The goal is the biaxial strain in the (0001) plane that brings the in-plane stress of GaInO3 (P6_3/mmc) to -2.901 GPa, with a tolerance of 0.600 GPa. The runs use PBEsol in VASP 6.6.1. We can run calculations only at -2, -1, +1 and +2 %.

The search begins at +2 %, with a result of 5.330 GPa. Because more stretching needs more tensile stress, a result that is too high points to +1 % as the next setting. That run gives 2.834 GPa. From a linear estimate on the last two points, the target lies at about -1.3 %. The run at the nearest setting, -1 %, gives -3.221 GPa. With -3.221 GPa at -1 %, the result falls within tolerance, and the search stops after three runs.